# Which of the crystals that contain selenium meets a target transverse speed of sound?

Which of 12 crystals that contain selenium has a transverse speed of sound of 1.74 km/s, within 0.05 km/s? To answer this, the transverse speed of sound is calculated candidate by candidate at the PET-OMat-S level using UPET. The candidates are listed below together with their volume per atom, as obtained in earlier calculations.

| candidate | structure | volume per atom (Å³) |
|---|---|---|
| Cu3AsSeS3 | R3m | 19.5 |
| Zn4Be2Se3S3 | Cm | 19.7 |
| InCuSeS | C2 | 23.6 |
| Na3SrYSe4 | P-43m | 32.9 |
| SnPb3Se4 | Cmmm | 29.5 |
| Ga2SiSe | I-42d | 24.0 |
| MgCuSe2 | R3m | 23.8 |
| Mg3PbSe2S2 | Cmmm | 21.9 |
| Pb4Te2SeS | C2/m | 31.9 |
| Hf2Sn2Te3Se4S | P1 | 36.8 |
| Al4CdAs4Se | R3m | 24.6 |
| CuAgHgGeSe4 | Aem2 | 25.9 |

Previous results for crystals that contain selenium reveal an inverse correlation: those with a larger volume per atom mostly exhibit a lower transverse speed of sound. This informs the order of evaluation. The initial calculation, for Mg3PbSe2S2, returns a transverse speed of sound of 2.62 km/s. The result is above the target, so SnPb3Se4, with a larger volume per atom of 29.5 Å³, is calculated next and gives 1.75 km/s. The target is reproduced within the tolerance, and this crystal is accordingly selected.